# YSi (Cmcm): mean nearest-neighbour distance controlled by biaxial strain in the (100) plane

The mean nearest-neighbour distance of YSi (Cmcm) is to be brought to 2.6834 Å, within 0.0040 Å, by varying the biaxial strain in the (100) plane. Each run is a MACE-MPA-0 calculation in MACE. The accessible settings are limited to -2.4, -1.2, 0, +1.2 and +2.4 %.

First run: 0 %, giving 2.7407 Å. The result so far is too high. As stretching a crystal usually moves its atoms apart, the search moves to -2.4 %, which yields 2.6843 Å. This matches the target of 2.6834 Å within the tolerance, so the search ends after two runs.